At which biaxial strain in the (001) plane does the mean nearest-neighbour distance of ZrHfTi2Si4 (Pm) come to 2.57 Å, within 0.01 Å? We settle this by calculations with PBE in SIESTA. Calculations are available only at the following settings: 0, +1.2, +2.4 and +3.6 %.

The first run, at +2.4 %, gives 2.59 Å. The value so far is too high. Since stretching a crystal usually moves its atoms apart, the next setting to try is 0 %, which gives 2.55 Å.

Drawing a straight line through the two most recent results, the target lies at roughly +1.2 %. At the nearest setting, +1.2 %, the result is 2.57 Å. The result lies within the tolerance of the target value, so no further runs are needed.